Calculations with PBE in VASP are made one candidate at a time, to find which of 8 lead-doped crystals that contain selenium has a change in volume per atom of 1.260 %, within 0.100 %.

For every candidate, the distance to the site's neighbours is known from previous calculations:

| candidate | crystal structure | defect | mean distance to neighbours (Å) |
|---|---|---|---|
| Cu2ZnSnSe4 | I-4 | Pb-doped, cell of 32 atoms | 2.90 |
| GaCd2CuSe4 | I-42m | Pb-doped, cell of 32 atoms | 2.82 |
| InAgSe2 | I-42d | Pb-doped, cell of 32 atoms | 2.82 |
| ZrSe | NiAs type | Pb-doped, cell of 36 atoms | 2.96 |
| NaBiTeSe | P3m1 | Pb-doped, cell of 32 atoms | 3.10 |
| Li3PSe4 | I-42m | Pb-doped, cell of 32 atoms | 2.93 |
| InAuTeSe | R3m | Pb-doped, cell of 28 atoms | 3.07 |
| KAlTeSe | Fmmm | Pb-doped, cell of 32 atoms | 2.93 |

Among lead-doped crystals that contain selenium, a larger distance to the site's neighbours has mostly gone together with a smaller change in volume per atom in earlier results, and that pattern guides the search.

1. To begin, Pb-doped Cu2ZnSnSe4 is calculated. Its change in volume per atom is 4.938 %.
2. Above the target, then. Next in line is Pb-doped NaBiTeSe, chosen for its larger distance to the site's neighbours of 3.10 Å, and it gives 0.077 %.
3. The last two points suggest, along a straight line, a distance to the site's neighbours near 3.05 Å. Among those left, Pb-doped InAuTeSe is closest at 3.07 Å, and its result is 1.218 %.

This is the crystal the search was looking for, found after three runs.